We determine the thickness of a film with (110) faces at which CdS (zinc blende) attains a minimum direct gap of 1.382 eV to within 0.020 eV, using PBEsol in GPAW. Runs can be carried out only at 6.2, 10.3, 14.4 and 18.5 Å, with no intermediate settings.

At 6.2 Å, the initial calculation yields 1.734 eV. The first run used a setting at one end of the available range and gave a value above the target, so only settings on one side remain. The next run, at 10.3 Å, gives 1.531 eV. The change was in the right direction but too small. Moving further, to 14.4 Å, yields 1.391 eV. This value falls inside the tolerance, which concludes the search.